Search over share of In replaced by Al for a target volume per atom in In2BAs2P (I-4m2)

The target is a volume per atom of 20.61 Å³ for In2BAs2P (I-4m2), with a tolerance of 0.20 Å³. We vary the share of In replaced by Al and compute each setting with MACE-MPA-0+D3(BJ) in MACE. The setup permits runs at 0, 25, 50, 75 and 100 %. No intermediate or further settings enter the calculation.

At 100 %, the first calculation yields 18.86 Å³. With the first setting at the edge of the range and its value too low, the search has only one direction to go. It proceeds to 50 %, which gives 20.57 Å³. The result meets the target of 20.61 Å³ within the tolerance, so the search stops here.